To find the biaxial strain in the (0001) plane at which Ga3InSe2S2 (P3m1) has a minimum direct gap of 0.26 eV (within 0.03 eV), I did a series of PBE+D3(BJ) runs with VASP. We can run at 0, +1.2, +2.4 and +3.6 %, but not at anything in between or beyond those.

The first run, at 0 %, gave 0.93 eV. The first run used a setting at one end of the range, and its result was too high. That leaves only the settings on one side, so I tried +2.4 % next, which gave 0.45 eV. A straight line through the last two runs reaches the target at about +3.3 %. The nearest available setting is +3.6 %, which gave 0.25 eV. That falls within the tolerance, so no further runs were needed.

Below is a summary of each run mentioned above, kept in the order I ran them.

| strain (%) | minimum direct gap (eV) |
|---|---|
| 0 | 0.93 |
| 2.4 | 0.45 |
| 3.6 | 0.25 |